Among 11 films that contain boron, one is sought whose minimum direct gap equals 1.1 eV to within 0.1 eV. Candidates are calculated in turn with r2SCAN, using VASP 6.6.1.

Previous calculations have established the mean nearest-neighbour distance of all candidates. The values are collected in the table that follows.

```
candidate,crystal structure,film,mean nearest-neighbour distance (Å)
RbBSe3(001),P2_1/c,5.9 Å,2.282
Al2BAsP2(100),I-4m2,3.6 Å,2.102
GaBN2(11-20),P3m1,7.2 Å,1.603
BN(110),zinc blende,11.5 Å,1.529
B3Sb2As(100),Imm2,3.6 Å,2.056
AlInBSb3(010),Cm,8.3 Å,2.434
BSb(110),zinc blende,3.7 Å,2.194
AlBN2(11-20),R3m,7.1 Å,1.591
ZrBN2Cl(100),I-4m2,7.8 Å,1.733
Al2In2BP5(010),Cm,7.7 Å,2.221
Al2InBP4(11-20),P3m1,5.6 Å,2.208
```

Among films that contain boron, a larger mean nearest-neighbour distance has generally gone together with a smaller minimum direct gap in earlier results, and the search makes use of this.

1. For AlBN2(11-20), the first candidate, the calculation yields 2.8 eV.
2. The value lies above the target. The search therefore turns to BSb(110), whose mean nearest-neighbour distance of 2.194 Å is larger, and obtains 1.9 eV.
3. A larger mean nearest-neighbour distance is called for, as the last value was too high. For AlInBSb3(010), with a mean nearest-neighbour distance of 2.434 Å, the calculation gives 0.5 eV.
4. The last two results, joined by a straight line, suggest a mean nearest-neighbour distance of about 2.331 Å. Among the candidates not yet calculated, RbBSe3(001) (2.282 Å) is closest. It gives 1.9 eV.

The search is concluded with a negative result. According to the results so far and the rule applied, the mean nearest-neighbour distance of the sought crystal ought to lie in the interval from 2.282 Å to 2.434 Å. Every untried candidate lies outside it. The closest value recorded is 0.5 eV, for AlInBSb3(010).